**Selecting from films that contain oxygen by electron affinity**

Among 14 films that contain oxygen, one with an electron affinity of 3.9 eV (tolerance 0.2 eV) is sought. Candidates are calculated one after the other with PBE+D3 in GPAW. The geometries were taken from an earlier relaxation with PBE. Previous calculations have established the band gap of each candidate. These values are collected here.

```
candidate,crystal structure,film,band gap (eV)
SiO2(100),rutile,12.7 Å,4.610
Ga2O3(100),C2/m,6.1 Å,2.035
Al2O3(0001),R-3c,8.7 Å,4.687
ZnSnO3(100),C2/m,10.4 Å,1.612
BeO(100),P4_2/mnm,11.6 Å,5.744
MgO(110),rock salt,7.5 Å,1.891
BAsO4(100),I-4,6.9 Å,3.316
ZnO(001),rock salt,13.0 Å,0.701
Si2SeO3(001),–,"7 Å, Se at the surface",2.407
In2O3(0001),R-3c,7.4 Å,1.521
AlGaO3(0001),R-3,17.9 Å,3.505
Ge2N2O(010),Cmc2_1,11.7 Å,1.732
ZnSn2O5(001),Cmcm,10.4 Å,0.635
CdSnO3(100),C2/m,17.4 Å,0.772
```

Since earlier results for films that contain oxygen show that a larger band gap mostly goes with a smaller electron affinity, the band gap serves as a guide in this search.

We start with AlGaO3(0001), which gives 3.1 eV. Since the value is too low, the next candidate is Ga2O3(100), with a smaller band gap of 2.035 eV. Its result is 5.0 eV. A straight line through the last two results places the target at a band gap of about 2.886 eV. The closest remaining candidate is BAsO4(100) (3.316 eV), which gives 3.3 eV. From a linear estimate through the last two results, the target lies near a band gap of 2.864 eV. The closest remaining candidate is Si2SeO3(001), at 2.407 eV, which gives 4.0 eV. Since this is within the tolerance of the target, no further crystals need to be examined.